To identify which of 11 crystals of space group R3m had an effective electron mass of 0.316 mₑ within 0.050 mₑ, the candidates were calculated individually with WC in SIESTA.

For each candidate, the minimum direct gap obtained in earlier calculations is listed in the table that follows.

| candidate | minimum direct gap (eV) |
|---|---|
| Zn2Cd3Te5 | 0.75 |
| Zn5Se4S | 1.43 |
| ZrGe2N4 | 0.72 |
| MgPbS2 | 1.72 |
| Zn3Cd2Se2S3 | 0.82 |
| SrHfO2F2 | 4.62 |
| Zn3Cd2S5 | 1.52 |
| NaSbSeO | 1.78 |
| CsClO3 | 4.73 |
| Al2SbAs | 0.50 |
| RbClO3 | 4.61 |

In earlier results for crystals of space group R3m, crystals whose minimum direct gap was larger mostly also had a larger effective electron mass. Candidates were chosen with this in mind.

The search began with Zn3Cd2Se2S3, which gave an effective electron mass of 0.110 mₑ. To raise the result, a candidate with a larger minimum direct gap was selected, namely Zn5Se4S (1.43 eV). It gave 0.113 mₑ. The value lay below the target, so the search moved to a larger minimum direct gap. For NaSbSeO, with 1.78 eV, the calculation gave 0.300 mₑ. This result identified the crystal that had been sought, after three runs.